Finding the pressure that gives Y2BrNF2 (P-6m2) a chosen lattice parameter a

For Y2BrNF2 (P-6m2), the question is which pressure gives a lattice parameter a of 3.912 Å within 0.002 Å. It is answered with PET-OMAD-S calculations, run in UPET. For this question the available settings are 0, 1.5, 3 and 4.5 GPa. No other values can be computed.

Starting at 0 GPa, the calculation gives 3.926 Å. It is known that pressure usually shortens the lattice parameters. As the value obtained so far is too high, the search moves to 3 GPa, and the result there is 3.898 Å. Drawing a straight line through the two latest points puts the target at roughly 1.5 GPa. At 1.5 GPa, the nearest available setting, the result is 3.911 Å. This meets the target of 3.912 Å within the tolerance, and no further runs are needed.